### Picking a crystal by maximum zone-centre phonon frequency without LO shift from among crystals that contain iron

Let's find a crystal among 12 crystals that contain iron whose maximum zone-centre phonon frequency without LO shift is 214 cm⁻¹, within 20 cm⁻¹. We run UPET 0.3.1 with PET-OMat-S on one candidate at a time. The mean atomic mass is known for each crystal on the list:

```
candidate,structure,mean atomic mass (u)
Fe2Ni,I4/mmm,56.79
FeCo4Ni3,P3m1,58.46
La2TiFeO6,P4/mmm,47.75
Fe6Si3SnPb2,P3m1,79.37
Fe3Pb,Fm-3m,93.68
MnFeB8,C2/m,19.73
MnFeBi2O6,R3,62.47
AlFe3Si,Pm-3m,44.52
Mn2FeSn,Heusler,71.11
MnFeAgGe,F-43m,72.82
Mn3Fe3Sn2N2,P-4m2,59.78
La3Al2FeO9,P4/mmm,44.70
```

We can use a trend from earlier results: among crystals that contain iron, when the mean atomic mass goes up, the maximum zone-centre phonon frequency without LO shift mostly goes down. So when the maximum zone-centre phonon frequency without LO shift should be lower, we pick a candidate whose mean atomic mass is higher. Starting with La3Al2FeO9, the maximum zone-centre phonon frequency without LO shift is 714 cm⁻¹. The result exceeds the target, so a higher mean atomic mass is needed. Fe6Si3SnPb2 has 79.37 u and gives 417 cm⁻¹. Too high. Fe3Pb, whose mean atomic mass is 93.68 u, is higher in mean atomic mass and gives 205 cm⁻¹. This result is close enough to 214 cm⁻¹, which makes it the crystal we were after.